## Tuning the minimum direct gap of Al3AsP2 (C222) by biaxial strain in the (001) plane

Aim: find the biaxial strain in the (001) plane at which Al3AsP2 (C222) has a minimum direct gap of 1.337 eV (tolerance 0.010 eV). Method: RPBE, run in GPAW. The crystal structures used here come from relaxations done with PBEsol. Calculations are limited to the settings 0, +0.8, +1.6 and +2.4 %.

First run at 0 %: 1.565 eV. An end setting was used first and its value is too high. Only one side is left to search, and +1.6 % comes next, with 1.416 eV. From a linear estimate the target lies at about +2.45 %. The run at +2.4 %, as near as is available, gives 1.334 eV. This is close enough to 1.337 eV, so the search ends here, after three runs.